Which of 14 crystals of space group P4/mmm has a formation energy of -1.978 eV/atom, within 0.100 eV/atom? The formation energy is calculated with AM05 in Quantum ESPRESSO 7.5, one candidate at a time. The following table lists the mean atomic mass of each candidate, which is already available.

| candidate | mean atomic mass (u) |
|---|---|
| CsRbF2 | 64.09 |
| ZrHfCN | 73.93 |
| CdPbSeS | 107.66 |
| ZnPbSeS | 95.90 |
| Na2TaNbO6 | 41.58 |
| CsRbBr2 | 94.55 |
| NbRuMo2 | 96.47 |
| Cs2TaNbO6 | 63.57 |
| ZrMoCN | 53.30 |
| NbWMo2 | 117.16 |
| MgZnO2 | 30.42 |
| ZrSiCN | 36.33 |
| YGaN2 | 46.66 |
| LiInO | 45.92 |

The choice is guided by earlier results for crystals of space group P4/mmm, in which a higher mean atomic mass mostly coincides with a higher formation energy.

1. The search begins with NbWMo2. Its formation energy is -0.095 eV/atom.
2. This is too high, so a crystal with a lower mean atomic mass is next: ZrMoCN, with a mean atomic mass of 53.30 u. It gives -0.778 eV/atom.
3. Above the target, the search moves to a lower mean atomic mass and takes MgZnO2 (30.42 u). This gives -1.960 eV/atom.

The crystal matches the target value -1.978 eV/atom within the tolerance, which ends the search.